Determination of the pressure that sets the density of VW2Si6 (Immm)

Target: a density of 8.778 g/cm³ for VW2Si6 (Immm), within 0.030 g/cm³. Variable: pressure. Method: r2SCAN in VASP 6.6.1. The settings at which a run can be performed are 0, 4, 8, 12 and 16 GPa, and no intermediate values are available.

The search starts at 0 GPa, which gives 8.238 g/cm³. With the result too low, the search turns to the side indicated by physics: pressure raises the density. Accordingly, 4 GPa is run next and returns 8.385 g/cm³. The last two runs define a straight line that meets the target at about 14.7 GPa. At 16 GPa, the nearest setting available, the result is 8.784 g/cm³. This is within the tolerance of the target, and the search stops after three runs.

The table below lists all runs described above in the order in which they were carried out.

| pressure (GPa) | density (g/cm³) |
|---|---|
| 0 | 8.238 |
| 4 | 8.385 |
| 16 | 8.784 |